The target is a minimum direct gap of 2.30 eV for Al2GaInN4 (P4/mmm), within 0.02 eV. The setting to vary is the pressure. Each run uses AM05 in Quantum ESPRESSO. The crystal structures were relaxed beforehand with a different method, PBEsol. The available settings are 0, 2, 4 and 8 GPa, and no others.

We begin at 0 GPa and get 2.25 eV. The first run sat at an end of the range. Its value was too low. So only the settings on one side are left. We try 2 GPa next and get 2.33 eV. No available setting hits 2.30 eV. It lies between the results for 0 GPa and 2 GPa, and both are outside the tolerance. The best is 2 GPa, with 2.33 eV. A straight line between the two results gives about 1.2 GPa.